Finding the right biaxial strain in the (110) plane for the mean nearest-neighbour distance of Pd (fcc)

In this part we want to find the biaxial strain in the (110) plane at which the mean nearest-neighbour distance of Pd (fcc) reaches 2.7363 Å, within 0.0040 Å. To answer this we ran calculations with PBE in Quantum ESPRESSO 7.5. The calculations could be done at -3, -2, -1 and 0 % only.

The run at 0 % comes out at 2.7916 Å. Since stretching a crystal usually moves its atoms apart and our value was too high, it made sense to try -2 % next. That run gave 2.7357 Å. That is within the tolerance, so the search stops here. An interpolation between the runs puts the exact value of 2.7363 Å at about -1.98 %.